Which of 13 crystals that contain gallium has a minimum direct gap of 1.73 eV, within 0.09 eV? The minimum direct gap is calculated with PBE in Quantum ESPRESSO, one candidate at a time. For each candidate, previous calculations provide the volume per atom, as shown below.

| candidate | structure | volume per atom (Å³) |
|---|---|---|
| GaBiO3 | R-3c | 12.0 |
| YAlGaN3 | Cm | 13.1 |
| Al2GaInO6 | P-3m1 | 10.5 |
| Al2GaInP4 | P-42m | 22.1 |
| Al4GaInSb6 | P3m1 | 31.0 |
| AlGa2P3 | P3m1 | 20.9 |
| Al4Ga4P7N | Cm | 19.5 |
| ScGaO3 | Pnma | 10.4 |
| Sc2AlGaN4 | Pmm2 | 12.1 |
| Sr2VGaO6 | Fm-3m | 11.7 |
| ZnGa2O4 | spinel | 10.8 |
| Sc3AlGaN5 | Imm2 | 10.6 |
| LiGaIr4O8 | F-43m | 11.7 |

The choice is guided by earlier results for crystals that contain gallium: in these, a larger volume per atom mostly accompanies a smaller minimum direct gap.

The first candidate is Al4GaInSb6, whose minimum direct gap comes out as 0.17 eV. The value lies below the target. The next candidate has a smaller volume per atom: Al2GaInP4, at 22.1 Å³, which gives 1.56 eV. A linear estimate places the target at a volume per atom of about 21.0 Å³. Among the remaining candidates, AlGa2P3 is nearest with 20.9 Å³, and its result is 1.76 eV. This matches the target of 1.73 eV within the tolerance, so the search is complete.